The density of crystals that contain phosphorus: locating a chosen value

Which of 9 crystals that contain phosphorus has a density of 4.6 g/cm³, within 0.1 g/cm³? The density is calculated with PET-OMat-S+D3(BJ) in UPET 0.3.1 for one candidate at a time. For every candidate the mean atomic mass is already known, as listed below.

| candidate | structure | mean atomic mass (u) |
|---|---|---|
| AlIn4AsP4 | Cm | 68.5 |
| In2AsP | R3m | 83.9 |
| YP5 | P2_1/m | 40.6 |
| AlIn4Sb2P3 | Cm | 82.3 |
| Ba2PI | R-3m | 108.1 |
| Ba4Zn2Bi2AsP | Cm | 120.4 |
| AlIn4P5 | R3m | 64.1 |
| Al6Ga2P7N | Cm | 33.3 |
| AlGa4AsP4 | Cm | 50.5 |

The choice is guided by earlier results for crystals that contain phosphorus: in these, a higher mean atomic mass mostly comes with a higher density.

The first candidate is YP5, and its density comes out as 3.5 g/cm³. With the result below the target, AlIn4Sb2P3 is chosen for its higher mean atomic mass of 82.3 u. It gives 4.9 g/cm³. Linear estimation from the last two results suggests a mean atomic mass of about 73.4 u. Nearest among those left is AlIn4AsP4, with 68.5 u, which gives 4.6 g/cm³. The crystal thus meets the target within the tolerance, and the search ended.